Which of these 11 films with (110) faces has an ionisation energy of 5.654 eV, give or take 0.050 eV? One candidate at a time, PBEsol calculations in ABINIT answer that. Earlier calculations give the band gap of every candidate, listed below.

| candidate | crystal structure | film | band gap (eV) |
|---|---|---|---|
| LiSi2N3(110) | Cmc2_1 | 13.8 Å | 3.7 |
| Zn5Se3O2(110) | – | 10 Å, O at the surface | 0.4 |
| Mg3Te2S(110) | – | 12 Å, S at the surface | 0.6 |
| NaBr(110) | rock salt | 10.5 Å | 3.6 |
| CsI(110) | rock salt | 8.1 Å | 3.3 |
| Zn2SeS(110) | – | 8 Å, S at the surface | 1.9 |
| LiVF4(110) | I4_1/a | 6.9 Å | 0.7 |
| ZrHfO4(110) | I4_1/a | 3.6 Å | 3.7 |
| BP(110) | zinc blende | 12.8 Å | 0.3 |
| Zn5Se3S2(110) | – | 10 Å, S at the surface | 1.8 |
| CdSe(110) | zinc blende | 17.2 Å | 1.0 |

Among films with (110) faces, a larger band gap mostly goes with a higher ionisation energy, at least in earlier results. That is a useful guide here.

First up is ZrHfO4(110), which gives 6.141 eV. Too high. Moving to a smaller band gap, the next candidate is Zn2SeS(110) at 1.9 eV, giving 5.846 eV. The last two results, joined by a straight line, reach the target at a band gap of about 0.7 eV. So next is LiVF4(110), with 0.7 eV, giving 4.637 eV. From a linear estimate, the target should be near a band gap of 1.7 eV. Among the remaining crystals, Zn5Se3S2(110) (1.8 eV) is closest and gives 5.748 eV. To bring the value down, CdSe(110) is next, as its band gap is smaller (1.0 eV). The result is 5.669 eV. It falls within the tolerance, so the crystal has been found.